### Selecting from single layers by ionisation energy

The aim is to find, among 13 single layers, one with an ionisation energy of 6.115 eV (tolerance 0.090 eV). Candidates are calculated one by one using r2SCAN in GPAW. Geometry relaxation was done separately with PBEsol, and the resulting structures were used as they stood. The table below lists the band gap of each candidate, taken from earlier calculations.

```
candidate  band gap (eV)
NaGaI4             1.283
NaInI4             1.847
ZrHfSe4            0.711
WMo2S6             1.836
AlFeP2S6           0.616
CaCdCl4            4.883
IrRuCl6            0.453
Mo3Se2S4           1.825
Sc2PbTe4           1.043
BiClO              3.209
CaI2               4.324
NaScI4             1.891
AlGaP2S6           1.704
```

Earlier work on single layers suggests that their band gaps and ionisation energies mostly rise together, a larger band gap going with a higher ionisation energy. That guided the selection here. Starting with NaScI4, the calculated ionisation energy is 6.369 eV. To bring the value down, a candidate with a smaller band gap is needed. AlGaP2S6, whose band gap is 1.704 eV, gives 5.263 eV. The value is below the target, so NaInI4 is chosen for its larger band gap of 1.847 eV. Its result is 6.550 eV. Too high. Moving to a smaller band gap, the search takes Mo3Se2S4, at 1.825 eV, which returns 5.889 eV. As the result falls short of the target, the next candidate has a larger band gap. WMo2S6 (1.836 eV) yields 6.065 eV. As this is close enough to the target of 6.115 eV, no further crystals were examined.